### Searching over the share of Cd replaced by Hg for a wanted mean nearest-neighbour distance in CdS (rock salt)

The aim is to find the share of Cd replaced by Hg at which CdS (rock salt) has a mean nearest-neighbour distance of 2.7352 Å, to within 0.0020 Å. The runs use r2SCAN+rVV10 in VASP 6.6.1. The available settings are 0, 25, 50, 75 and 100 %, and no others.

The search begins at 75 %, with a result of 2.7449 Å. That is too high. One run alone does not tell which way to go, so the next is at 25 %. It gives 2.7292 Å.

Drawing a straight line through the last two results gives roughly 44 %. The nearest setting we can use is 50 %, and it gives 2.7346 Å. Good enough. The search is finished.